Goal: find the pressure that brings the Fermi velocity of ZrNbCN (R3m) to 6.88 ×10⁵ m/s, give or take 0.01 ×10⁵ m/s. Method: LAK, code: VASP. Keep in mind that the geometries were taken from a PBE relaxation done beforehand. Runs are possible only at 0, 2.5, 5 and 10 GPa.

The first run, at 0 GPa, gives 6.72 ×10⁵ m/s. Because the first run already used an extreme setting and its value was too low, the search can only move in one direction. We tried 2.5 GPa next, which gives 6.80 ×10⁵ m/s. Fitting a straight line to the last two runs gives an estimate of about 5.0 GPa. We take 5 GPa, as close as we can get, and obtain 6.88 ×10⁵ m/s. This is close enough to the target of 6.88 ×10⁵ m/s, and the search stops after three runs.